Among 10 single layers, a crystal with an effective hole mass of 2.1 mₑ, within 0.1 mₑ, is sought. The candidates are calculated individually with HSE06+D3 in VASP.

The table below lists the minimum direct gap of each candidate, taken from previous calculations.

| candidate | minimum direct gap (eV) |
|---|---|
| InGeTe3 | 1.7 |
| Al2Se5 | 2.6 |
| As2Te2S | 1.5 |
| SiBiTe3 | 2.3 |
| Ga2SnI6 | 3.2 |
| MgPSe3 | 3.1 |
| InS | 2.7 |
| In2TeSe | 1.9 |
| YSiTe3 | 1.8 |
| SnS2 | 2.8 |

The selection is guided by a trend seen in earlier results for single layers: those with a larger minimum direct gap tend to have a larger effective hole mass.

The first candidate is Al2Se5, with an effective hole mass of 0.5 mₑ.

Being too low, the last result points to a larger minimum direct gap. Ga2SnI6, with 3.2 eV, is calculated next and gives 2.1 mₑ.

This crystal therefore meets the requirement, and the search concludes after two runs.